We want the biaxial strain in the (001) plane at which Al3Ga2As5 (I-4m2) has a strain normal to the plane of 1.407 %, give or take 0.200 %. The runs below use r2SCAN+D3(BJ) in VASP. For this one, runs can be done at -1.6, -0.8, +0.8 and +1.6 % and nowhere in between.

At +1.6 % the result is -1.569 %.

The value so far is too low. Since a crystal that is stretched in a plane usually gets thinner across it, the next setting to try is +0.8 %, and that gives -0.772 %.

A linear estimate from the last two runs says about -1.39 %. So the next run is at -1.6 %, the nearest available, giving 1.484 %.

That meets the target within the tolerance, and the search ends here.